At which biaxial strain in the (0001) plane does the minimum direct gap of Ga3InO6 (R3) reach 2.62 eV, within 0.03 eV? Calculations with LDA in Quantum ESPRESSO answer this. The available settings are -1.5, 0, +1.5 and +3 %. No others can be used.

The first run, at +1.5 %, gives 2.34 eV. This is too low. One run does not show which way to go. So a second run is made at +3 %. It gives 2.07 eV. The last two runs define a straight line. It meets the target near -0.1 %. The nearest setting we can use is 0 %, which gives 2.51 eV. The value moved the right way but has not reached the target. We continue to -1.5 %. It yields 2.62 eV. The value falls within the tolerance. The search took four runs in all.